# On the biaxial strain in the (0001) plane required for a given density of ZnCdTe2 (P3m1)

The aim is to find the biaxial strain in the (0001) plane at which the density of ZnCdTe2 (P3m1) equals 5.73 g/cm³, within a tolerance of 0.02 g/cm³. The calculations use PBEsol in GPAW 26.7.0. The set of settings at which calculations were possible is limited to -3, -1.5, 0, +1.5 and +3 %.

Calculated at 0 %, the value is 5.85 g/cm³.

The value obtained so far is too high. Since stretching a crystal usually lowers its density, the next run uses +3 %, which gives 5.62 g/cm³.

A straight line through the preceding two runs meets the target at approximately +1.6 %. Since +1.5 % is the nearest setting available, the calculation is made there, giving 5.73 g/cm³.

The result is therefore within the tolerance, and the search concludes.